At which share of Ta replaced by Fe does the density of Ta (bcc) reach 8.6 g/cm³, within 0.4 g/cm³? We answer this with PBEsol calculations in VASP. We can only run the calculation at the following settings: 0, 25, 50, 75 and 100 %.

We start at 75 % and obtain 11.8 g/cm³. That is too high, and from a single run we cannot tell which way to go. A second run at 50 % gives 14.2 g/cm³. We went the wrong way, so the next run is at 100 % instead. It gives 8.6 g/cm³. Since this lies within the tolerance, we stop here.